We determine, with PBE calculations in VASP, the strain along [100] under uniaxial stress that brings the volume per atom of Zn2SiGeN4 (P2_1) to 10.96 Å³ within 0.01 Å³. Calculations are available only at -3, -2, -1 and 0 %.

The search begins at 0 %, with a result of 11.14 Å³. So far the value is too high. The next setting, -2 %, is chosen on the side indicated by the fact that stretching a crystal usually gives it more volume, and it gives 11.02 Å³. The last two runs, joined by a straight line, point to about -3.0 %. At -3 %, the nearest available setting, the result is 10.96 Å³. The result lies within the tolerance, so the search stops here.